A crystal with a density of states near the Fermi level of 0.70 states/eV per atom, within 0.01 states/eV per atom, was searched for among 10 crystals that contain mercury. To this end, the density of states near the Fermi level was computed with ABINIT, using PBEsol, for one candidate at a time.

The mean atomic mass of each candidate, which is already known, is listed in the following table.

| candidate | structure | mean atomic mass (u) |
|---|---|---|
| MgHgF3 | cubic perovskite | 56.4 |
| LuHg | CsCl type | 187.8 |
| KHg | P-1 | 119.8 |
| HgSe | I4/mmm | 139.8 |
| HgTe | rock salt | 164.1 |
| InAu2HgSn | P-6m2 | 165.6 |
| LiHg | CsCl type | 103.8 |
| Be2HgP2 | P-3m1 | 56.1 |
| HgSnTeS | P4/mmm | 119.7 |
| Hg2TeSe | R-3m | 151.9 |

Candidates were selected with the help of earlier results for crystals that contain mercury, which show that a higher mean atomic mass mostly coincides with a higher density of states near the Fermi level. Initially, LiHg was calculated, and its density of states near the Fermi level was found to be 0.29 states/eV per atom. A crystal with a higher mean atomic mass was required, since the result was too low. For InAu2HgSn, with 165.6 u, the calculation yielded 0.38 states/eV per atom. This result is too low, so a crystal with a higher mean atomic mass was chosen next: LuHg, whose mean atomic mass is 187.8 u. It gave 0.70 states/eV per atom. Agreement within the tolerance was thereby obtained, and the search among the crystals was ended after three runs.